To find which of 12 crystals of four elements has a minimum direct gap of 4.303 eV, within 0.100 eV, we run r2SCAN calculations in GPAW 26.7.0 on one candidate at a time.

We start from the formation energy values of the candidates, which come from earlier calculations:

```
candidate            formation energy (eV/atom)
Zn6TeSe3S2 (Pm)                         -0.8286
Zn3Hg5Se4S4 (Cm)                        -0.4697
Na2YAgBr6 (Fm-3m)                       -1.6284
GeBi2Te2S2 (Cm)                         -0.1602
Na2MgZnAs2 (P-4m2)                      -0.6750
Sr3Zr2HfO9 (Cmmm)                       -3.5761
GaCd2CuSe4 (I-42m)                      -0.6471
Zn3PbSe2S2 (Cmm2)                       -0.7159
AlGaIn2S6 (P1)                          -0.8925
Sc3AlIn3N7 (Cm)                         -1.0220
Ti2SnPb3O9 (P4/mmm)                     -2.1783
Zn3CdSeS3 (Amm2)                        -0.8832
```

In earlier results for crystals of four elements, the minimum direct gap mostly falls as the formation energy rises, so a higher formation energy points to a smaller minimum direct gap. This guides our choice. The first candidate is Zn3PbSe2S2, with a minimum direct gap of 2.042 eV. Too low. We pick a crystal with a lower formation energy, Ti2SnPb3O9 (-2.1783 eV/atom), and get 2.077 eV. Since the value is too low, the next candidate has a lower formation energy: Sr3Zr2HfO9 with -3.5761 eV/atom, giving 4.311 eV. This is the crystal we were looking for.